Here we look for the strain along [1-100] under uniaxial stress at which the mean nearest-neighbour distance of CoNiCu (P3m1) equals 2.4589 Å, within 0.0009 Å, based on PET-OMat-S calculations in UPET. Runs are available only at the following settings: -3, -2, -1 and 0 %.

Starting at -3 %, the calculation gives 2.4473 Å. So far the result is too low. It is known that stretching a crystal usually moves its atoms apart, which points the search toward -2 %. That run gives 2.4530 Å. A linear estimate based on the last two runs suggests -1.0 %. Since -1 % is the nearest setting available, that is where the next run goes. It gives 2.4589 Å. That is within the tolerance of the target, so the search ends after three runs in total.